Using PBE+D3(BJ) in VASP, calculate the effective hole mass of 11 crystals that contain sulfur one by one until one comes to 0.87 mₑ within 0.10 mₑ. Geometries: taken from a prior relaxation with PBEsol.

From previous calculations, the band gap of each candidate is as follows.

| candidate | structure | band gap (eV) |
|---|---|---|
| Cs2S3 | Cmc2_1 | 1.41 |
| Mg2Cd2Se3S | Cm | 1.56 |
| MgZn3TeS3 | P3m1 | 0.41 |
| Zn5Se4S | R3m | 1.41 |
| Zn4TeSeS2 | P3m1 | 0.45 |
| Zn4Te3S | Cc | 0.96 |
| Li3AlGa2SO5 | P1 | 3.19 |
| Na3LiS4 | P-6m2 | 1.18 |
| MgAg2SiS4 | I-4 | 1.84 |
| Zn3Hg2SeS4 | R3m | 0.55 |
| Rb2S3 | Cmc2_1 | 1.37 |

In earlier results for crystals that contain sulfur, a larger effective hole mass was mostly found together with a larger band gap. This steers the choice.

First candidate: Zn4Te3S, effective hole mass 0.25 mₑ.

Too low, so next a crystal with a larger band gap: Cs2S3 (band gap 1.41 eV), which gives 3.25 mₑ.

Linear estimate from the last two results: target near a band gap of 1.05 eV. Closest remaining candidate is Na3LiS4 (1.18 eV). Result: 0.86 mₑ.

Match found: this is the crystal that was looked for. Search closed.